Here we have 11 crystals of two elements, and we want the one whose transverse speed of sound is 1.563 km/s, give or take 0.070 km/s. The transverse speed of sound of each candidate gets calculated with MACE-MPA-0 in MACE, one after the other. Already known for each candidate is its mean atomic mass, shown below.

```
candidate     structure  mean atomic mass (u)
Co2Cu         CdI2 type                    60
AgRh3            P4/mmm                   104
Fe3C2              Pnma                    38
Si3Sb4            Fd-3m                    82
SiGe        zinc blende                    50
CoAg             P4/nmm                    83
BaAl2       cubic Laves                    64
LuAl3          P6_3/mmc                    64
Al2Ru      antifluorite                    52
YSn3         Cu3Au type                   111
TaS              I4_1md                   107
```

Because earlier results for crystals of two elements show a higher mean atomic mass mostly paired with a lower transverse speed of sound, the mean atomic mass guides which candidate to try.

The first candidate is AgRh3, and it gives 2.561 km/s.

That is too high, so a crystal with a higher mean atomic mass comes next: YSn3, with a mean atomic mass of 111 u. It gives 1.606 km/s.

So the search is over, since this crystal is the one being looked for.